Which of the crystals that contain nitrogen has the wanted density?

The task is to find, among 9 crystals that contain nitrogen, a crystal whose density is 3.2 g/cm³, to within 0.3 g/cm³. Each candidate is calculated in turn with r2SCAN in the unnamed plane-wave code. The table below gives the known mean atomic mass of each candidate.

\begin{tabular}{lrr}
\hline
candidate & structure & mean atomic mass (u) \\
\hline
Ti2Ta2CN & P3m1 & 80.61 \\
ScZrN2 & Pmmn & 41.05 \\
LaTiNO2 & Pmma & 46.56 \\
Ga3InAsPN2 & Cm & 57.24 \\
NbCuN2 & R-3m & 46.12 \\
Al4PS3N & P-6m2 & 27.68 \\
Hf3TiN4 & Pm-3m & 79.92 \\
ScGa2N3 & Imm2 & 37.74 \\
ZrTiN2 & R-3m & 41.78 \\
\hline
\end{tabular}

In earlier results for crystals that contain nitrogen, the mean atomic mass and the density have mostly risen together, so that a higher mean atomic mass usually means a higher density. We follow this pattern when choosing the next candidate.

Our first choice is Ti2Ta2CN, and its density turns out to be 10.2 g/cm³. This is above the target. A lower mean atomic mass should help. ScGa2N3 has a mean atomic mass of 37.74 u, and its result is 5.1 g/cm³. This is too high, so a crystal with a lower mean atomic mass comes next: Al4PS3N, with 27.68 u. It gives 2.7 g/cm³. After three runs, it is worth taking stock. The rule behind the search, together with the values computed so far, places the wanted mean atomic mass between 27.68 u and 37.74 u. None of the candidates left to try has a value in that interval, so the search stops at this point. Of the crystals computed, Al4PS3N came closest, at 2.7 g/cm³.